Suppose we want the minimum direct gap of Si2GeO6 (C222) to be 6.763 eV, give or take 0.009 eV. What strain along [001] under uniaxial stress is needed? Calculations with HSE06@PBE, using GPAW 26.7.0, will tell us. Note for beginners: the structures were not relaxed with the same method. That step was done beforehand with LDA. We are limited to a fixed set of settings here, namely -1.5, 0, +1.5 and +3 %, so no other values can be chosen.

A first run at +1.5 % returns 6.708 eV. That is too low, and a single run cannot tell us which way to go, so we make a second run at +3 %. It gives 6.636 eV.

A straight line through the last two runs reaches the target at about +0.4 %. The nearest setting available is 0 %, which gives 6.768 eV. That is close enough to the target of 6.763 eV, and we can stop.

To sum up, the following table gathers the runs described so far, listed in the order in which they were done.

```
strain (%)  minimum direct gap (eV)
1.5                           6.708
3                             6.636
0                             6.768
```